Among 13 crystals that contain bismuth, a crystal is sought whose formation energy equals -0.9757 eV/atom to within 0.0800 eV/atom. Candidates are calculated one after the other with SCAN in VASP.

Earlier calculations provide the volume per atom for each candidate, as given in the following table.

```
candidate,structure,volume per atom (Å³)
BaTa2Bi2O9,I4/mmm,13.618
MgBi2O6,P-42_1m,13.060
AlGaBi2,P3m1,32.088
Si3Bi4,P-43m,30.703
Bi2SeO2,I4/mmm,18.559
BiSb6As,R3m,30.132
HfPbBi2O6,Pmm2,16.958
InBi,CsCl type,28.738
TiPbBi2O6,Pmm2,16.805
YRuBi,half-Heusler,23.985
BiSb3,R-3m,31.608
InBi,NiAs type,30.573
In2Bi,antifluorite,34.032
```

For crystals that contain bismuth, earlier results indicate that the formation energy is mostly higher where the volume per atom is larger. The choice of the next candidate follows this.

For InBi (CsCl type), the first candidate, the calculated formation energy is 0.1107 eV/atom. This is too high, so a crystal with a smaller volume per atom is taken next: Bi2SeO2, whose volume per atom is 18.559 Å³. It gives -0.9271 eV/atom. This identifies the crystal sought, after two runs.